This entry determines, by calculations with r2SCAN in VASP, the shear strain between [010] and [100] that brings the mean nearest-neighbour distance of Sc2TaNbO8 (P2) to 1.9466 Å within 0.0005 Å. Runs can be performed only at 0, +2.25, +4.5 and +6.75 %.

Starting at 0 %, one obtains 1.9508 Å. At the extreme setting used first, the value was too high. This leaves only the settings on one side to be tried. The run at +2.25 % gives 1.9483 Å.

The straight line through the two most recent results meets the target at about +3.8 %. The nearest possible setting is +4.5 %, and it gives 1.9456 Å. The target of 1.9466 Å lies between the results for +2.25 % and +4.5 %, which are neighbouring settings, but neither falls within the tolerance. The closer of the two is +4.5 %, at 1.9456 Å. A linear interpolation between them reaches the target at about +3.7 %.

The complete sequence of runs is tabulated below.

```
strain (%)  mean nearest-neighbour distance (Å)
0                                        1.9508
2.25                                     1.9483
4.5                                      1.9456
```